The question is at which biaxial strain in the (110) plane the density of SiO2 (I-42d) reaches 2.43 g/cm³, within 0.01 g/cm³. I approached it with r2SCAN calculations in GPAW. It should be said that the calculations are restricted to -4.5, -3, -1.5 and 0 %.

At 0 %, the calculation gives 2.23 g/cm³.
At this point the result is too low. It is known that stretching a crystal usually lowers its density, so the search moves to -1.5 %. This gives 2.30 g/cm³.
A straight line through the last two runs reaches the target at about -4.3 %. The nearest available setting is -4.5 %, which gave 2.42 g/cm³.
This agrees with 2.43 g/cm³ within the tolerance, so no further runs are needed.